**Screening point defects in crystals that contain mercury for a prescribed change in volume per atom**

We search 9 point defects in crystals that contain mercury for a change in volume per atom of 0.613 %, allowing a tolerance of 0.100 %. Each candidate is treated individually with UPET at the PET-OMat-S level.

For each candidate, the distance to the site's neighbours has been determined in earlier calculations. These values are collected below.

| candidate | crystal structure | defect | mean distance to neighbours (Å) |
|---|---|---|---|
| Cd2HgSeS2 | P3m1 | Mn-doped, cell of 24 atoms | 2.453 |
| CuAgHgGeTe4 | I-4 | Sb-doped, cell of 32 atoms | 2.902 |
| Cu2HgGeS4 | I-42m | Al-doped, +1.5% biaxial strain in the (001) plane, cell of 32 atoms | 2.333 |
| ZnHg2Te3 | Imm2 | 6.67% Bi | 2.786 |
| Zn2BeHgTe4 | Pmm2 | Sb-doped, cell of 32 atoms | 2.604 |
| ZnHgSeS | P3m1 | N-doped, cell of 36 atoms | 2.060 |
| Zn5HgSe3S3 | P3m1 | Sb-doped, cell of 36 atoms | 2.670 |
| CaHfCu7Hg3 | Pm | 14.3% Ag | 2.840 |
| CdHg5SeS5 | P3m1 | P-doped, cell of 36 atoms | 2.476 |

The choice of the next candidate is informed by earlier results for point defects in crystals that contain mercury, in which the change in volume per atom tends to be larger where the distance to the site's neighbours is larger. Calculation of the change in volume per atom of Mn-doped Cd2HgSeS2, the first candidate, gives −1.500 %. With the result too low, ZnHg2Te3 with 6.67% Bi is selected for its larger distance to the site's neighbours (2.786 Å). Its calculated value is 0.611 %. Its result meets the target of 0.613 %, so this is the crystal that was looked for.